Adjusting share of N replaced by C to reach a set lattice parameter b in ZrHf5N6 (C2/m)

The aim was to find the share of N replaced by C at which the lattice parameter b of ZrHf5N6 (C2/m) reached 3.256 Å, within 0.004 Å. Calculations with PBE in VASP were used to answer this. Runs were possible only at the following settings: 0, 33.3, 50, 83.3 and 100 %.

At 100 %, the first run gave 3.295 Å. A value that was too high came from the first run, which had used the setting at the end of the range. The search therefore continued with 50 % on the only side left, and this run gave 3.258 Å. The tolerance was met at this point, and the search ended.